At which biaxial strain in the (001) plane does the mean nearest-neighbour distance of Al2Pt (antifluorite) reach 2.5504 Å, within 0.0010 Å? This was determined with PBEsol calculations in CP2K 2026.2. Runs are restricted to -2, -1, 0, +1 and +2 %.

A value of 2.5617 Å is obtained in the first run, at 0 %.

It is known that stretching a crystal usually moves its atoms apart. With the current value too high, -2 % is chosen next and yields 2.5503 Å. The result meets the target of 2.5504 Å within the tolerance, which ends the search.